Here, r2SCAN calculations in the unnamed code locate the strain along [110] under uniaxial stress that gives CaTiO3 (I4/mcm) a mean nearest-neighbour distance of 2.0357 Å to within 0.0008 Å. Runs are possible at -1.5, -0.75, 0, +0.75 and +1.5 % only.

A first run at -1.5 % returns 2.0340 Å.

So far the result is too low, and stretching a crystal usually moves its atoms apart. The next run therefore uses -0.75 % and yields 2.0382 Å. The settings -1.5 % and -0.75 % are neighbours, and the target of 2.0357 Å lies between their results, but neither result falls within the tolerance. The closest is -1.5 %, with 2.0340 Å. A straight line between the two results reaches the target at about -1.20 %.